The density of Si3Ge4Sn3 (Cm) is to be brought to 4.756 g/cm³, within 0.070 g/cm³, by choice of the share of Si replaced by C. Runs at several settings are calculated with MACE-MPA-0 in MACE. The runs are restricted to 0, 33.3, 66.7 and 100 %.

A starting run at 100 % yields 6.094 g/cm³. Too high a value was returned by the first run, made at an extreme setting. This left settings on a single side, of which 33.3 % was taken next. It gave 5.105 g/cm³. About 10 % is obtained as a linear estimate from the last two runs. 0 % is the nearest setting available, and 4.737 g/cm³ is found there. Since the tolerance is satisfied, the search stops at this point, after three runs.